Question: at what pressure does the volume per atom of TlSnF3 (cubic perovskite) reach 19.70 Å³, within 0.09 Å³? I answered this with SevenNet-l3i5 calculations in SevenNet. The setting can only take the values 0, 1.5, 3 and 4.5 GPa.

I began at 0 GPa and got 20.99 Å³. The last value is too high, and pressure lowers the volume per atom. The next setting is therefore 1.5 GPa, with a result of 20.35 Å³. The last two runs, joined by a straight line, reach the target at roughly 3.0 GPa. At 3 GPa, the nearest possible setting, the result is 19.75 Å³. That is within the tolerance of the target, so the search stops here after three runs.

Below is the complete record of runs, in chronological order.

\begin{tabular}{lr}
\hline
pressure (GPa) & volume per atom (Å³) \\
\hline
0 & 20.99 \\
1.5 & 20.35 \\
3 & 19.75 \\
\hline
\end{tabular}